**BN (wurtzite): thickness of a film with (10-10) faces for a specified mean nearest-neighbour distance**

At which thickness of a film with (10-10) faces does BN (wurtzite) have a mean nearest-neighbour distance of 1.4982 Å, within 0.0050 Å? This is determined with PBEsol calculations in VASP. The available settings are limited to 6.6, 8.8, 11 and 13.2 Å. No other values can be run.

Run 1 is at 11 Å: 1.5097 Å.

This is too high, and one run does not show which direction lowers it. A second run at 13.2 Å gives 1.5181 Å.

That step went the wrong way. At 8.8 Å, on the opposite side, the result is 1.4970 Å.

With this result inside the tolerance, the search ends. It took three runs.